**Searching among crystals of four elements for a particular formation energy**

I had 13 crystals of four elements and wanted one with a formation energy of -2.34 eV/atom, give or take 0.10 eV/atom. Using PBE in VASP, I calculated the formation energy for one candidate after another. I started from the known mean atomic mass of each candidate:

```
candidate	structure	mean atomic mass (u)
Ba3Hf2SnO9	P4/mmm	68.8
ScAlIn2O6	Cm	39.8
SrAl2SnO6	R3	35.6
Co2NiPtSi4	Pm	60.5
Y3Ni2Rh2Ge4	Immm	80.0
Tb2MnCo11P7	Pm	58.9
K2MoBr3Cl3	R3m	57.8
LuScTa2O8	C2	59.2
TiWSeS	P3m1	85.7
CaAs2H4O8	P-1	21.5
Cu5Ag7Sn3Sb	Pmm2	96.9
LiCr3Fe3P4	P-6m2	41.3
Au2P3TeI2	Pm	108.5
```

For crystals of four elements, earlier results show a clear tendency: a higher mean atomic mass mostly comes with a higher formation energy. I let this guide the choice.

The first candidate is TiWSeS, and its formation energy comes out as -0.48 eV/atom. The result is above the target, so I picked LiCr3Fe3P4, whose mean atomic mass is lower at 41.3 u. It gives -0.55 eV/atom. The value is too high, so the next candidate has a lower mean atomic mass: SrAl2SnO6, at 35.6 u, giving -2.51 eV/atom. The linear estimate from the last two results is a mean atomic mass of about 36.1 u. ScAlIn2O6, with 39.8 u, is nearest among those left and gives -2.32 eV/atom. That value is what I was looking for, so the search ends with this crystal.